Which biaxial strain in the (001) plane brings the minimum direct gap of GeO2 (Pccn) to 3.55 eV within 0.02 eV? LAK runs in VASP decide it. All structures had been relaxed with r2SCAN before these calculations. Settings other than 0, +1.5, +3 and +4.5 % cannot be run.

Beginning at 0 %: 4.04 eV.
Since the first run already sat at an end of the range and came out too high, the search can only move the other way. +3 % gives 3.76 eV.
A straight line through the last two results points to about +5.2 %. +4.5 % is the nearest setting and gives 3.56 eV.
The target of 3.55 eV is met within tolerance, so the search stops here.